## Finding a target volume per atom within crystals of space group Pmm2

Which of 11 crystals of space group Pmm2 has a volume per atom of 29.527 Å³, within 0.700 Å³? I calculate the volume per atom with PBEsol in VASP 6.6.1, one candidate at a time. For all candidates, the mean atomic mass is known in advance:

| candidate | mean atomic mass (u) |
|---|---|
| TaVGe2 | 94.3 |
| GaBiAsP | 96.1 |
| Ba2LaCu2BiO7 | 66.3 |
| Ti5Nb | 55.4 |
| VMnNi6 | 57.3 |
| Pb4TeSe2S | 143.3 |
| ZrTiCr2N4 | 37.4 |
| Cu3Au3Sn2 | 127.4 |
| Al3BAs2N2 | 33.7 |
| ZrTi2NbSi4 | 49.0 |
| NaYZr2O6 | 39.0 |

In earlier results for crystals of space group Pmm2, the volume per atom mostly rises with the mean atomic mass, so a higher mean atomic mass points to a larger volume per atom. I picked candidates on that basis.

1. I start with ZrTi2NbSi4, whose volume per atom comes out at 15.334 Å³.
2. Too low, so next comes Pb4TeSe2S with a higher mean atomic mass of 143.3 u, giving 29.130 Å³.

So this crystal is the one I was looking for, found after two runs.